# Setting the share of P replaced by Ge so that AlInP2 (P-4m2) has the required lattice parameter c

Task: determine the share of P replaced by Ge for which the lattice parameter c of AlInP2 (P-4m2) equals 5.815 Å to within 0.020 Å, using PBE calculations in VASP. Calculations can only be run at the following settings: 0, 6.25, 12.5 and 25 %.

Run 1 at 25 %: 6.032 Å. The first run, at the outermost setting, gave a value that is too high. With that, the search can only move in one direction. Next comes 6.25 %, with a result of 5.770 Å. The results at 6.25 % and 25 % bracket the target. At 12.5 %, between them, we obtain 5.829 Å. That is close enough to the target, so we stop here. Interpolation between the runs puts the exact value of 5.815 Å at about 11.02 %.